Target: an in-plane stress of -2.936 GPa for Zn4CdS5 (R3m), within 0.300 GPa. The biaxial strain in the (10-10) plane is varied, and each run is calculated with MACE-MPA-0 in MACE. Results can be obtained for -2.4, -1.2, +1.2 and +2.4 %, but not for intermediate or other settings.

The first run, at -1.2 %, gives -1.393 GPa.

The result so far is too high. The search continues on the side indicated by the fact that more stretching needs more tensile stress, with -2.4 % giving -2.820 GPa. This is within tolerance of the target, -2.936 GPa, and the search ends after two runs.